Goal: the pressure that brings the density of GeO2 (Pa-3) to 6.49 g/cm³, within 0.01 g/cm³. Each run is a calculation with rigid-ion Morse in LAMMPS. The setup allows runs at 0, 3, 6 and 12 GPa, with no settings in between or beyond these.

Starting at 12 GPa, the calculation gives 6.73 g/cm³. The value so far is too high. Since pressure raises the density, the next run moves to 3 GPa, which gives 6.55 g/cm³.

From the last two runs, a linear estimate gives 0.0 GPa. The closest setting available is 0 GPa, and it gives 6.49 g/cm³. The target of 6.49 g/cm³ is now met within the tolerance, so the search ends after three runs.